For GaInAsP (P3m1), we look for the biaxial strain in the (0001) plane that brings the in-plane stress to 3.4 GPa, allowing a deviation of 0.4 GPa, and we do so by running r2SCAN calculations in VASP. The calculations, however, can be carried out only at -2.4, -1.2, +1.2 and +2.4 %, so any answer has to come from among these settings.

At +1.2 %, the first calculation gives a value of 1.7 GPa. We know that more stretching needs more tensile stress. With the current value too low, this points us toward +2.4 %, and the run there gives 3.2 GPa. Since this is within the tolerance of the target, the search ends at this point.